**Adjusting the thickness of a film with (111) faces to obtain a chosen work function for Cu (fcc)**

Using Quantum ESPRESSO with PBEsol, runs at several settings were made to find the thickness of a film with (111) faces at which the work function of Cu (fcc) is 5.016 eV, within 0.002 eV. Only the settings 6.2, 8.2, 10.3 and 12.3 Å were available for the runs.

I started with a run at 10.3 Å, which gives 5.013 eV.

As the value so far is too low and one run gives no direction, a second calculation at 12.3 Å was carried out, with the result 5.017 eV. This is close enough to the target of 5.016 eV, so the search ended after two runs.